# Data for crystals that contain tin: locating a given band gap

The aim is to find which of 11 crystals that contain tin has a band gap of 0.4 eV, to within 0.1 eV. The band gap is calculated with HSE06 in VASP 6.6.1, one candidate at a time. All crystal structures were relaxed beforehand with r2SCAN.

The table below gives the known mean atomic mass of each candidate.

| candidate | mean atomic mass (u) |
|---|---|
| Ag3Sn (Pmmn) | 110.58 |
| K2SnCl6 (Fm-3m) | 45.51 |
| CdCu2SnTeSe3 (Amm2) | 90.34 |
| Cd2Ag4GeSnS8 (Pm) | 69.01 |
| BaSn2PbO6 (Pmm2) | 67.79 |
| Ti2SnPbO6 (P4/mmm) | 51.76 |
| Sn2Pb3Se4S (R3m) | 120.70 |
| Mg2Ag4GeSnSe8 (C2) | 81.45 |
| SiSn5C6 (P31m) | 57.81 |
| InCu5Sn2 (Pmm2) | 83.75 |
| ZnSnS2 (P-4m2) | 62.05 |

Earlier results for crystals that contain tin show that those with a higher mean atomic mass mostly have a smaller band gap. This trend, which holds for crystals that contain tin, guides the choice of candidates.

The first candidate is K2SnCl6, with a band gap of 3.8 eV.

The result is above the target, which points to a crystal with a higher mean atomic mass. Sn2Pb3Se4S, whose mean atomic mass is 120.70 u, gives 0.4 eV.

The crystal sought has therefore been found, after two runs.